This section determines the pressure at which the volume per atom of AlCo (CsCl type) reaches 11.153 Å³, within 0.030 Å³. The answer is obtained from r2SCAN calculations in GPAW. The available runs are restricted to the settings 0, 3, 6 and 12 GPa.

At 12 GPa, the first run yields 10.736 Å³.

As the current value is too low and pressure lowers the volume per atom, the search moves to 6 GPa. The result there is 11.010 Å³.

A straight line through the last two runs reaches the target at about 2.9 GPa. The nearest available setting is 3 GPa, which gives 11.161 Å³.

The result agrees with the target of 11.153 Å³ within the tolerance, so no further run is needed.